To find the pressure at which the band gap of GaAlAs2 (P3m1) comes to 1.07 eV within 0.01 eV, we ran PBE+D3(BJ) calculations in GPAW. Calculations could be set up at 0, 0.5, 1, 1.5 and 2 GPa and at no other settings.

The search began at 0 GPa. The result was 0.98 eV.
After the first run at the end of the range gave too low a value, the only settings left were on one side of it. We ran 1 GPa next. The result was 1.07 eV.
It lay within the tolerance, and the search stopped there.